Identifying a crystal with a specified ionisation energy among films with (100) faces

Calculations with LDA in CP2K were used to find which of 12 films with (100) faces has an ionisation energy of 4.96 eV, within 0.10 eV. We calculated one candidate at a time. The mean nearest-neighbour distance of each candidate is known from earlier calculations and is listed below.

```
candidate	crystal structure	film	mean nearest-neighbour distance (Å)
BiPO4(100)	Cmcm	10.5 Å	1.6769
ScBSe3(100)	I-4m2	3.6 Å	2.1329
VAlO4(100)	I-4m2	5.5 Å	1.7500
Sn2SeS(100)	Pmn2_1	8.2 Å	2.5921
TiO2(100)	Pbcn	6.8 Å	1.8242
Al2InSbAs2(100)	Imm2	10.5 Å	2.4918
TiSiO4(100)	Cmmm	12.5 Å	1.7676
In3SbAsP(100)	Imm2	8.6 Å	2.5961
Sc2GeTe4(100)	I-4m2	8.7 Å	2.7648
AlGaO3(100)	C2/m	11.8 Å	1.7930
Ca2ZnN2(100)	I4/mmm	3.6 Å	1.9587
Si2Ge2SnC(100)	Imm2	3.8 Å	2.0126
```

For films with (100) faces, earlier results indicate that the ionisation energy is mostly lower where the mean nearest-neighbour distance is larger. The choice of candidates follows this trend.

1. The first candidate was ScBSe3(100), with an ionisation energy of 5.17 eV.
2. The last result exceeded the target. We therefore moved to a larger mean nearest-neighbour distance and calculated Al2InSbAs2(100) (2.4918 Å), obtaining 5.01 eV.

It is therefore the crystal that was looked for. The search required two runs.